**Search among crystals that contain cadmium for a given formation energy**

Target: a formation energy of -1.76 eV/atom, within 0.08 eV/atom, among 13 crystals that contain cadmium. Each candidate is calculated separately with r2SCAN in the unnamed code. Candidates and their known mean atomic mass:

| candidate | mean atomic mass (u) |
|---|---|
| CdHgSeS (Pmm2) | 106 |
| In2CdSnO6 (P-6m2) | 56 |
| La2MnCdO6 (R3) | 54 |
| CdAs (rock salt) | 94 |
| CdPb3Te2Se2 (R3m) | 143 |
| Zn2CdTe2O (Cm) | 86 |
| GaCdCuS3 (Cm) | 57 |
| ZnCd4HgSe5S (P1) | 95 |
| MgCd2Hg3S6 (Cm) | 87 |
| MgZn4CdO6 (Cm) | 41 |
| ZnCdIN (R3m) | 80 |
| HfIn2CdO6 (P-6m2) | 62 |
| MgZn2Cd3O6 (P3m1) | 49 |

Among crystals that contain cadmium, a higher mean atomic mass mostly goes with a higher formation energy, according to earlier results. The choice of the next candidate follows this trend.

The search begins with ZnCdIN, for which the calculated formation energy is 0.11 eV/atom. The result is too high. MgZn4CdO6, with a lower mean atomic mass of 41 u, follows and gives -1.75 eV/atom. This crystal satisfies the tolerance for the target value -1.76 eV/atom, which ends the search after two runs.